Which of 14 films that contain tungsten has a surface energy of 0.47 J/m², within 0.08 J/m²? We calculate the surface energy one candidate at a time with PET-OMat-S in UPET. We start from the mean nearest-neighbour distance of the candidates, which earlier calculations provide and the following table shows.

| candidate | crystal structure | film | mean nearest-neighbour distance (Å) |
|---|---|---|---|
| HfWN2(11-20) | P-6m2 | 5.9 Å | 2.079 |
| TaW2(001) | Fmmm | 6.8 Å | 2.745 |
| WMoN2(11-20) | P6_3/mmc | 5.7 Å | 2.082 |
| WSi2(100) | I4/mmm | 6.5 Å | 2.555 |
| Ta2W3Mo(010) | Cmm2 | 4.5 Å | 2.625 |
| WP2(110) | C2/m | 8.7 Å | 2.375 |
| TiIr2WO8(001) | Immm | 9.8 Å | 1.978 |
| WB(110) | I4_1/amd | 5.5 Å | 2.073 |
| NbAl6W(010) | C2/m | 5.8 Å | 2.675 |
| NbW2Mo2(010) | Fmm2 | 9.0 Å | 2.697 |
| TiWO4(100) | Imm2 | 6.0 Å | 1.849 |
| VWSi2Ge2(010) | Cmmm | 4.0 Å | 2.562 |
| WMo(110) | CsCl type | 13.3 Å | 2.693 |
| WMoSi3Ge(110) | P4mm | 9.1 Å | 2.557 |

Earlier results for films that contain tungsten show that those with a larger mean nearest-neighbour distance mostly have a higher surface energy. We use this to guide the choice.

1. WSi2(100) comes first. Its surface energy is 2.59 J/m².
2. The value lies above the target, so the next candidate has a smaller mean nearest-neighbour distance: TiWO4(100) at 1.849 Å, giving 0.44 J/m².

With this the target 0.47 J/m² is reached, and this crystal is our answer. The search uses two runs.